LaAlO3 (cubic perovskite): setting the band gap by varying the share of La replaced by Y

The aim is to find the share of La replaced by Y that brings the band gap of LaAlO3 (cubic perovskite) to 5.00 eV, with a tolerance of 0.02 eV. Runs were done with HSE06@PBE in GPAW. Geometries were taken from a previous relaxation with PBE. The available settings are limited to 0, 25, 50, 75 and 100 %.

A first calculation was made at 50 %, giving 4.85 eV. Because the value lies below the target and the direction is unknown after one run, a run at 75 % followed. It gives 4.77 eV.

From a straight line through the two most recent results, the target should be met near 3 %. The run was made at 0 %, the nearest possible setting, giving 5.10 eV. The linear estimate based on the last two points is about 23 %. Since 25 % is the nearest setting that can be used, it was run next and yields 4.99 eV. The target of 5.00 eV is thus met within tolerance, and the search stops here.

All runs described above are listed below in the order in which they were carried out.

| share replaced (%) | band gap (eV) |
|---|---|
| 50 | 4.85 |
| 75 | 4.77 |
| 0 | 5.10 |
| 25 | 4.99 |